Finding the pressure that gives Ca2ScNbO6 (P4/mmm) a chosen volume per atom

For Ca2ScNbO6 (P4/mmm), which pressure gives a volume per atom of 12.56 Å³, within 0.02 Å³? We answer this with calculations in GPAW 26.7.0, using PBEsol. Only the settings 0, 1.5, 3 and 4.5 GPa are available for calculation.

We begin at 1.5 GPa, which gives 12.60 Å³. The current value is too high. It is known that pressure lowers the volume per atom, so the appropriate next step is 4.5 GPa, for which the value is 12.39 Å³. The target lies between the results at 1.5 GPa and at 4.5 GPa, so the next run is at 3 GPa, between the two. It gives 12.50 Å³. No available setting meets the tolerance. The neighbouring settings 1.5 GPa and 3 GPa give results on either side of 12.56 Å³, and the closest is 1.5 GPa, at 12.60 Å³. Interpolating linearly between them, the target would be reached at roughly 2.1 GPa.